A survey of crystals of two elements in search of a wanted elastic constant C13

The task is to pick, from 10 crystals of two elements, a crystal with an elastic constant C13 of 146.8 GPa within 6.0 GPa. We calculate the elastic constant C13 with PET-OMAD-S in UPET 0.3.1, one candidate at a time.

The following table gives the volume per atom of the candidates, as found in earlier calculations.

```
candidate,structure,volume per atom (Å³)
TaGa2,P6/mmm,15.669
TaAs2,I4/mmm,16.423
CdTe,wurtzite,34.269
NbGe2,P6_222,15.872
LaGa2,P6/mmm,22.980
WMo2,I4/mmm,15.453
BaNa2,P6_3/mmc,43.675
HfPt2,I4/mmm,16.788
MoSb,WC type,19.090
KNa2,P6_3/mmc,46.679
```

In earlier results for crystals of two elements, the volume per atom and the elastic constant C13 mostly move in opposite directions, those with a larger volume per atom having a lower elastic constant C13. We follow this trend in choosing. For WMo2, the first candidate, the result is 190.7 GPa. The value lies above the target, so the next candidate should have a larger volume per atom. We choose LaGa2 (22.980 Å³) and obtain 45.3 GPa. A straight line through the last two results puts the target at a volume per atom of about 17.726 Å³. Of the remaining candidates, HfPt2 comes nearest with 16.788 Å³, and it gives 158.6 GPa. The result is too high. Following the rule of thumb, we pick MoSb, which has a larger volume per atom of 19.090 Å³, and obtain 147.6 GPa. This is the crystal that was sought, so the search ends here.